Screening crystals that contain silicon for a given minimum direct gap

This entry searches 10 crystals that contain silicon for one with a minimum direct gap of 1.086 eV, within 0.050 eV. Candidates are calculated one by one with SCAN in VASP. The calculations use structures relaxed beforehand with PBE. The mean atomic mass is known for all candidates and is given here.

```
candidate         mean atomic mass (u)
SiGe2C3 (Cm)                        35
SiGe2 (P-3m1)                       58
Hf2Si3C5 (R3m)                      50
OsSi (P2_13)                       109
SiGe (P3m1)                         50
Si2Ge3 (R3m)                        55
HfSiC2 (R3m)                        58
ZrSi2PbO8 (Pmmm)                    40
RuSi (P2_13)                        65
Si4GeC5 (R3m)                       25
```

For crystals that contain silicon, earlier results indicate that the minimum direct gap is mostly smaller where the mean atomic mass is higher. The search uses this to decide which candidate to try.

1. The search starts with SiGe2. The result is 0.382 eV.
2. That is too low. So the next candidate has a lower mean atomic mass: SiGe2C3, with 35 u. It gives 1.771 eV.
3. Too high, so the search moves to a higher mean atomic mass. Si2Ge3 has 55 u and gives 0.659 eV.
4. Too low, so the search moves to a lower mean atomic mass. Hf2Si3C5 has 50 u and gives 1.066 eV.

This is the crystal searched for. The search ends.